The question was at which biaxial strain in the (001) plane the maximum zone-centre phonon frequency without LO shift of BaTiO3 (Amm2) reaches 533 cm⁻¹, within 2 cm⁻¹. It was answered by calculations with PBEsol in VASP. Runs can only be carried out at the following settings: -2.4, -1.2, 0, +1.2 and +2.4 %.

A value of 520 cm⁻¹ was obtained from the first run, at 0 %. Too low a value was obtained, and one run does not show which way to go. A second run at +1.2 % gave 511 cm⁻¹.

A straight line through the last two runs reaches the target at about -1.7 %. The nearest available setting, -1.2 %, was run next and gave 532 cm⁻¹. With this result the target of 533 cm⁻¹ is reached within the tolerance, and the search was ended after three runs.